Adjusting biaxial strain in the (001) plane to reach a target density for SnSiO4 (Pc)

Goal: a density of 3.32 g/cm³ for SnSiO4 (Pc), within 0.01 g/cm³, by adjusting the biaxial strain in the (001) plane. All runs use r2SCAN in VASP. The workflow only runs at a fixed set of settings, so I can choose among 0, +1.5, +3 and +4.5 % and no other values.

My first run is at +3 % and gives 3.25 g/cm³.

So far the result has been too low. Stretching a crystal usually lowers its density, which is why I chose +1.5 % for the next run. The result was 3.32 g/cm³.

With that, the target is met and no further runs are needed.